Locating a crystal with a given band gap among crystals of space group R-3m that contain chlorine

Using PBE in SIESTA 5.4.2, we calculate the band gap of 8 crystals of space group R-3m that contain chlorine one at a time until one comes to 2.90 eV, within 0.10 eV. The table below gives the known mean atomic mass of each candidate.

\begin{tabular}{lr}
\hline
candidate & mean atomic mass (u) \\
\hline
Mn2PCl & 44.08 \\
Na3Ag2Cl5 & 46.20 \\
CsNaCl2 & 56.70 \\
Na2BrCl & 40.33 \\
Cs4TiGeCl12 & 59.86 \\
Sr2BN2Cl & 41.59 \\
K4NaCl5 & 35.66 \\
Li4BrCl3 & 26.75 \\
\hline
\end{tabular}

We choose with a rule drawn from earlier results for crystals of space group R-3m that contain chlorine: a higher mean atomic mass mostly means a smaller band gap.

We start with Na2BrCl, whose band gap comes out as 4.24 eV.

Too high. The next candidate, Na3Ag2Cl5, has a higher mean atomic mass (46.20 u) and gives 2.85 eV.

So this crystal is the answer, matching 2.90 eV closely enough.